The question was which of 12 crystals of three elements reaches a minimum direct gap of 1.3 eV within 0.2 eV, and we answered it by calculating one candidate at a time with LDA in GPAW.

From earlier calculations, the candidates have the following values of formation energy.

| candidate | formation energy (eV/atom) |
|---|---|
| SrAu2Se4 (I4_1/a) | -0.61 |
| Mg2SeS (R3m) | -1.37 |
| Cd4PbSe5 (Imm2) | -0.46 |
| Zn3TeS2 (P3m1) | -0.67 |
| ZrSnS4 (Imma) | -1.03 |
| SiGeO4 (P-42_1m) | -2.53 |
| Al5BN6 (P3m1) | -1.49 |
| MgZrO3 (Amm2) | -3.11 |
| Sn4SeS7 (R3m) | -0.49 |
| B2SbAs (R3m) | 0.22 |
| Sc2Si2O7 (C2/m) | -3.50 |
| K2PtS2 (Immm) | -1.08 |

Since crystals of three elements with a higher formation energy have mostly shown a smaller minimum direct gap in earlier results, the candidates are chosen with this in mind. The search began with Mg2SeS, with a result of 2.6 eV. This is too high, so we turned to a crystal with a higher formation energy: Cd4PbSe5, whose formation energy is -0.46 eV/atom, gives 1.4 eV. This lies within the tolerance around the target of 1.3 eV, so this crystal is the one sought, found after two runs.